We look for the biaxial strain in the (0001) plane that brings the maximum zone-centre phonon frequency without LO shift of BaSb2O6 (P-31m) to 612.74 cm⁻¹, within 1.00 cm⁻¹, using PBE calculations in VASP. The accessible settings are limited to -1.2, 0, +1.2 and +2.4 %.

The search starts at 0 %, which gives 624.47 cm⁻¹.

Too high. With one run the direction is unknown, so a second run is made at −1.2 %. It gives 637.38 cm⁻¹.

By a straight line through the last two points, the target lies at about +1.1 %. +1.2 % is nearest and gives 618.33 cm⁻¹.

A straight line through the last two runs reaches the target at about +1.9 %. The nearest available setting is +2.4 %, which gives 612.22 cm⁻¹.

The target 612.74 cm⁻¹ is met within the tolerance, and the search ends.